Screening crystals of space group P-42m by lattice parameter a

I looked for one of 12 crystals of space group P-42m with a lattice parameter a of 5.7804 Å within 0.0700 Å, calculating the candidates one by one with SevenNet-l3i5 in SevenNet. Here are the candidates with their mean atomic mass, which we already know:

```
candidate   mean atomic mass (u)
HfTi3O8                     37.5
AlGa2AsN4                   37.2
Al2GaInN4                   36.8
ZrHf3Se8                   104.9
Zn4TeSe2S                   72.4
Si6SnPb                     61.8
ZrHf2TiS8                   62.7
Zr2HfTiO8                   44.7
Al2GaAsN4                   31.8
Li2AuAsSe4                  75.2
Sc3In5N8                    51.3
ZrHf3S8                     73.6
```

I chose candidates with one trend in mind: in earlier results for crystals of space group P-42m, those with a higher mean atomic mass tend to have a larger lattice parameter a.

ZrHf3Se8 was calculated first and gave a lattice parameter a of 6.5584 Å. Too high, so I moved to a crystal with a lower mean atomic mass, namely Li2AuAsSe4 (75.2 u), which gave 5.8807 Å. Fitting a straight line to the last two results gives a mean atomic mass of 70.8 u or so for the target. Among the rest, Zn4TeSe2S is closest at 72.4 u, and its value came to 5.7873 Å. This crystal fits the target, so no further candidates needed checking.